# Maximum zone-centre phonon frequency without LO shift across crystals that contain indium: finding a crystal with a set value

Problem: which of 13 crystals that contain indium has a maximum zone-centre phonon frequency without LO shift of 572 cm⁻¹, within 30 cm⁻¹? The maximum zone-centre phonon frequency without LO shift is calculated for one candidate at a time with PET-MAD-S 1.6 in UPET 0.3.1. Before starting, we collect the mean nearest-neighbour distance of each candidate from earlier calculations in a table.

| candidate | mean nearest-neighbour distance (Å) |
|---|---|
| InPd (CsCl type) | 2.84 |
| InCu3Ag2Sn2 (Pm) | 2.66 |
| InBPN (Cm) | 1.85 |
| Sc3AlIn2N6 (P3m1) | 2.06 |
| Al3GaInSb5 (Imm2) | 2.69 |
| In3As2P (Cmc2_1) | 2.59 |
| Al5Ga2InAs6N2 (Pm) | 2.21 |
| Al3GaInP5 (R3m) | 2.38 |
| In4CuAg (I422) | 2.84 |
| In3SbAs2 (P3m1) | 2.67 |
| InB5N6 (Cm) | 1.53 |
| LiInO2 (I4_1/amd) | 2.17 |
| Ga3In5 (Pmmm) | 3.13 |

For crystals that contain indium, a larger mean nearest-neighbour distance mostly goes with a lower maximum zone-centre phonon frequency without LO shift, as earlier results show. We use this to choose. For In3SbAs2, the first candidate, the result is 211 cm⁻¹. Too low, then. Next is LiInO2, whose mean nearest-neighbour distance of 2.17 Å is smaller, and it yields 567 cm⁻¹. This is the crystal we were looking for, so the search ends.